**Search among films that contain selenium for a target electron affinity**

Among 10 films that contain selenium, a crystal with an electron affinity of 0.8 eV (tolerance 0.1 eV) is sought. Each candidate is calculated separately with r2SCAN in VASP. Structures used in these calculations had been relaxed with PBEsol.

The candidates and their band gap, as obtained in earlier calculations:

| candidate | crystal structure | film | band gap (eV) |
|---|---|---|---|
| Pb4Te2SeS(010) | C2/m | 11.0 Å | 0.414 |
| Si3SeO5(110) | – | 11 Å, Se at the surface | 3.008 |
| Ag8SeO3(111) | – | 11 Å, Se at the surface | 0.880 |
| BaSeO3(100) | P2_1/m | 8.9 Å | 4.404 |
| Sn2Sb2Te4Se(010) | Cm | 6.1 Å | 0.581 |
| Y6Sc3Al3Se4O14(11-20) | – | 8 Å, Se at the surface | 2.927 |
| PbSe(110) | rock salt | 10.8 Å | 0.206 |
| Cd5TeSe2S2(100) | Imm2 | 8.6 Å | 1.957 |
| Cu2GeSe3(010) | Cc | 17.6 Å | 0.213 |
| Ti3Se2O4(001) | – | 7 Å, Se at the surface | 0.828 |

In earlier results for films that contain selenium, crystals with a larger band gap mostly had a smaller electron affinity, and this is used to direct the search. Candidate 1: Y6Sc3Al3Se4O14(11-20). Calculated electron affinity: 4.1 eV. To lower the result, BaSeO3(100) is chosen, whose band gap is larger (4.404 eV). Its value is 0.8 eV. The result agrees with the target of 0.8 eV within the tolerance. This crystal is therefore the one sought, found after two runs.